Search among crystals that contain fluorine for a specified band gap

The aim is to identify which of 11 crystals that contain fluorine has a band gap of 10.16 eV, within 0.30 eV. The band gap is calculated for one candidate at a time with PBE0@PBE in GPAW 26.7.0. The crystal structures used here had previously been relaxed with PBE. For guidance, the mean atomic mass of every candidate, known in advance, is tabulated below.

\begin{tabular}{lrr}
\hline
candidate & structure & mean atomic mass (u) \\
\hline
MgF2 & Pbcn & 21 \\
BaLiGaF6 & P312 & 36 \\
Cs2CdF4 & I4/mmm & 65 \\
Sr3CdF8 & Pm-3m & 44 \\
Cs4HCl2F & Cmmm & 78 \\
CaAgOF & P4/nmm & 46 \\
Ba2HCl2F & P-4m2 & 61 \\
Y4P3F3 & P2/m & 51 \\
Ca2PbF6 & P-3m1 & 45 \\
NaF & rock salt & 21 \\
LiTlF4 & R-3m & 48 \\
\hline
\end{tabular}

In earlier results for crystals that contain fluorine, the mean atomic mass and the band gap mostly move in opposite directions: a higher mean atomic mass goes with a smaller band gap. This trend is used in selecting the next candidate.

A first calculation for Y4P3F3 gave a band gap of 1.44 eV. Being below the target, the result points to a lower mean atomic mass. For MgF2 (mean atomic mass 21 u), the calculation gave 10.07 eV. The value falls within the tolerance, so the search was stopped at this crystal.